**Locating a crystal with a given mean nearest-neighbour distance among crystals of space group Amm2 that contain nitrogen**

Which of 14 crystals of space group Amm2 that contain nitrogen has a mean nearest-neighbour distance of 1.964 Å, to within 0.020 Å? The mean nearest-neighbour distance is calculated for one candidate at a time, with PBEsol in VASP.

The mean atomic mass needs no calculation, as it is known for all candidates. It is shown in the table below.

```
candidate,mean atomic mass (u)
Ta5Mo3N8,81.54
GaB3P2N2,24.01
Cr2MoCN2,39.99
Sc3Al2GaN6,28.55
ScGaB2N4,24.04
Zr2TiNbN2,58.54
Ag5S4NCl2,62.71
Sc3Al2InN6,32.31
Al2B2SbN3,29.92
Al2GaBAs3N,46.66
Ta5V3N8,73.10
TaNb2V3N6,50.30
ZrPN3,32.84
Sr3CaZn2N4,48.97
```

Among crystals of space group Amm2 that contain nitrogen, a higher mean atomic mass has mostly gone with a larger mean nearest-neighbour distance in earlier results. This helps us decide which candidate to try.

1. The search begins with Zr2TiNbN2, for which the result is 2.138 Å.
2. This is too high, so the next candidate should have a lower mean atomic mass: Cr2MoCN2, with 39.99 u. It gives 2.047 Å.
3. To bring the value down, we pick a crystal with a lower mean atomic mass: Sc3Al2InN6, at 32.31 u. This gives 2.008 Å.
4. Too high. A lower mean atomic mass should help, so Sc3Al2GaN6 is next, with a mean atomic mass of 28.55 u. It gives 1.974 Å.

That is within the tolerance, so the search ends here after four runs.